Finding the biaxial strain in the (0001) plane at which InAlN2 (P3m1) reaches a target elastic constant C33

Which biaxial strain in the (0001) plane gives InAlN2 (P3m1) an elastic constant C33 of 300.69 GPa? We accept results within 3.00 GPa. The calculations use Quantum ESPRESSO with PBEsol. The available settings are -1.6, -0.8, 0, +0.8 and +1.6 %. Runs at any other setting are not possible.

The first run, at 0 %, gives 332.68 GPa.

The value is too high. We do not yet know the direction, so a second run is made at +1.6 %. The result is 301.24 GPa.

This meets the target. The search is over after two runs.